## The minimum direct gap of Ba3HfTi2O9 (Amm2) as a function of strain along [001] under uniaxial stress

The target is a minimum direct gap of 3.437 eV for Ba3HfTi2O9 (Amm2), within 0.020 eV. We calculate with r2SCAN in VASP to locate the strain along [001] under uniaxial stress that gives it. Runs are available at -2.4, -1.2, 0, +1.2 and +2.4 % and at no other setting.

Our first run uses 0 % and returns 3.321 eV. Too low so far. Lacking a direction from a single run, we calculate at +1.2 % and obtain 3.396 eV. A straight line through the two latest points meets the target near +1.9 %. At +2.4 %, the closest available setting, we obtain 3.441 eV. With this the search reaches 3.437 eV within the tolerance and stops.